Here the task is to find, among 13 films with (11-20) faces, a crystal with a surface energy of 1.84 J/m², within 0.08 J/m². The surface energy is calculated in UPET with PET-OMat-S, candidate by candidate. The mean nearest-neighbour distance of every candidate is known from previous calculations and is collected in the following table.

| candidate | crystal structure | film | mean nearest-neighbour distance (Å) |
|---|---|---|---|
| NbS(11-20) | WC type | 8.2 Å | 2.50 |
| In5As2P2N(11-20) | R3m | 4.2 Å | 2.42 |
| ZnSiN2(11-20) | R3m | 4.6 Å | 1.76 |
| MgAl2Si2(11-20) | P-3m1 | 8.1 Å | 2.56 |
| InPdSn2(11-20) | P-3m1 | 8.9 Å | 2.75 |
| BeSiP2(11-20) | R3m | 9.0 Å | 2.15 |
| MoC(11-20) | WC type | 10.2 Å | 2.13 |
| In3NiPd(11-20) | P3m1 | 6.7 Å | 2.69 |
| FeNi(11-20) | WC type | 5.0 Å | 2.43 |
| VInC2(11-20) | R3m | 10.2 Å | 1.93 |
| TaWN2(11-20) | P3m1 | 9.1 Å | 2.01 |
| CrN(11-20) | WC type | 7.9 Å | 1.96 |
| Ga3SbAsP(11-20) | P3m1 | 6.1 Å | 2.46 |

Previous results for films with (11-20) faces show mean nearest-neighbour distance and surface energy mostly moving in opposite directions, those with a larger mean nearest-neighbour distance having a lower surface energy. This guides the selection. CrN(11-20) is taken first, with a result of 2.48 J/m². Too high a result calls for a larger mean nearest-neighbour distance. The choice falls on BeSiP2(11-20), whose mean nearest-neighbour distance is 2.15 Å, and it gives 0.94 J/m². By a linear estimate, a mean nearest-neighbour distance of about 2.04 Å should meet the target. Among the remaining crystals, TaWN2(11-20) lies nearest with 2.01 Å. Its result is 1.03 J/m². After three runs, the search closes without a crystal of the required kind. The rule applied throughout, together with the values obtained, points to a mean nearest-neighbour distance between 1.96 Å and 2.01 Å, yet no remaining candidate lies in that range. Of the computed crystals, CrN(11-20) comes nearest, with 2.48 J/m².